To find which of 11 crystals of space group Cm had a minimum optical phonon frequency of 128.5 cm⁻¹ (tolerance 5.0 cm⁻¹), I calculated the minimum optical phonon frequency candidate by candidate using UPET with PET-OMAD-S.

Values of bulk modulus for all candidates were available from earlier calculations, as follows:

\begin{tabular}{lr}
\hline
candidate & bulk modulus (GPa) \\
\hline
Al3Ga3SbN5 & 127 \\
Nb3V3CN5 & 306 \\
Zn3CdSe4 & 58 \\
Zr2HfN3 & 231 \\
AlIn2BSb4 & 51 \\
CdHg2S3 & 59 \\
TaNb2Al7Cu & 128 \\
Zn2Cd3HgSe6 & 54 \\
WMoSi2Ge2 & 193 \\
Sc5InN6 & 159 \\
Al3In2Sb2N3 & 90 \\
\hline
\end{tabular}

I relied on a trend seen in earlier results for crystals of space group Cm: a higher bulk modulus mostly came with a higher minimum optical phonon frequency.

1. The first candidate was TaNb2Al7Cu, and its minimum optical phonon frequency came out as 104.5 cm⁻¹.
2. The result was below the target, so the next candidate needed a higher bulk modulus. I chose Sc5InN6 (159 GPa), which gave 127.6 cm⁻¹.

With this crystal inside the tolerance, the search was complete after two runs.